### Reaching a target volume per atom in CoNiSiGe (Pm) by adjusting the biaxial strain in the (001) plane

For CoNiSiGe (Pm), the aim is a volume per atom of 12.435 Å³, within 0.010 Å³. The biaxial strain in the (001) plane is varied, and each setting is calculated with r2SCAN in VASP. No settings other than -1, -0.5, 0, +0.5 and +1 % can be run.

The search begins at +1 %, which yields 12.507 Å³.

So far the value is too high. The relevant fact is that stretching a crystal usually gives it more volume. Accordingly, +0.5 % is tried next. Its result is 12.439 Å³.

The target of 12.435 Å³ is thus met within the tolerance. The search ends after two runs.